# Which of the crystals that contain selenium has the wanted minimum direct gap

The task is to find which of 12 crystals that contain selenium has a minimum direct gap of 0.461 eV, within 0.040 eV. The minimum direct gap is calculated for one candidate at a time, with PBE+D3(BJ) in the unnamed code.

Earlier calculations provide the mean nearest-neighbour distance for each of the candidates, which we collect in the table below.

```
candidate           mean nearest-neighbour distance (Å)
Sb3AsTe2Se3S (Cm)                                2.6431
In8TeSe6S (R3m)                                  2.6465
Ta3SeI7 (P6_3mc)                                 2.7361
WSe2 (P6_3/mmc)                                  2.5339
Bi3AsTe3Se3 (R3m)                                2.9349
WMoSe3S (Cm)                                     2.4862
In4TeSeS2 (Cm)                                   2.5962
BiSbTe2Se (P2_1/m)                               2.9025
Zr3Se4S2 (P-3m1)                                 2.6265
Ga8Se5S3 (Pm)                                    2.4010
ZrHfSe2S2 (P3m1)                                 2.5904
Ga3InSeS3 (P3m1)                                 2.4257
```

To decide which candidate to try, we rely on earlier results for crystals that contain selenium, in which those with a larger mean nearest-neighbour distance mostly have a smaller minimum direct gap.

For the first candidate, Ga3InSeS3, the calculation gives 1.103 eV.

That is too high, so the next candidate should have a larger mean nearest-neighbour distance: In8TeSe6S, with 2.6465 Å, which gives 0.338 eV.

On a straight line through the last two points, the target corresponds to a mean nearest-neighbour distance of about 2.6110 Å. We therefore take In4TeSeS2, whose mean nearest-neighbour distance of 2.5962 Å is the closest left, and obtain 0.485 eV.

This crystal satisfies the target of 0.461 eV, which ends the search.